The maximum zone-centre phonon frequency without LO shift is to be calculated, candidate by candidate, for 10 crystals that contain zirconium until one matches 254.3 cm⁻¹ within 20.0 cm⁻¹. All runs use PET-OMat-S in UPET 0.3.1. Each candidate's mean atomic mass, known in advance, is given in the table.

| candidate | mean atomic mass (u) |
|---|---|
| ZrWMoC2 (R3m) | 79.01 |
| Zr2VCo3Si3 (Amm2) | 54.94 |
| Zr2Nb4C3 (P-3m1) | 65.57 |
| ZrAgGe (I4/mmm) | 90.57 |
| ZrVO4 (P-4m2) | 34.36 |
| Zr3Zn2Ag3 (Pmm2) | 91.01 |
| ZrMo2N3 (P6_322) | 54.19 |
| ZrV2CN2 (Imm2) | 38.86 |
| ZrTiNbN3 (I4mm) | 45.67 |
| Zr5HfN6 (P2/m) | 59.89 |

For crystals that contain zirconium, a lower maximum zone-centre phonon frequency without LO shift has mostly been found together with a higher mean atomic mass, and the selection relies on this.

First, ZrTiNbN3 is calculated, yielding 611.3 cm⁻¹.

Since the value lies above the target, we choose ZrWMoC2, a crystal with a higher mean atomic mass (79.01 u). It returns 600.3 cm⁻¹.

The value is too high. Next comes Zr3Zn2Ag3, with a higher mean atomic mass of 91.01 u, giving 199.4 cm⁻¹.

A linear estimate from the last two results places the target near a mean atomic mass of 89.37 u. The closest remaining candidate, ZrAgGe at 90.57 u, yields 211.2 cm⁻¹.

No remaining candidate has a mean atomic mass in the expected range of 79.01 u to 90.57 u, a range that follows from the results and the search rule together. The search therefore stops after four runs. The closest result is 211.2 cm⁻¹, for ZrAgGe.